We looked for the biaxial strain in the (0001) plane that brings the volume per atom of InP (wurtzite) to 25.74 Å³ (tolerance 0.07 Å³), calculating with PBEsol in VASP. Calculations can only be run at the following settings: -2, -1, 0, +1 and +2 %.

The first run, at 0 %, gives 25.39 Å³.

Because stretching a crystal usually gives it more volume, a result that is too low calls for a move towards +2 %. That run gives 26.13 Å³.

Linearly, the target should lie near +0.9 %. The closest setting available is +1 %, and it gives 25.75 Å³.

That meets the tolerance, and the search finishes after three runs.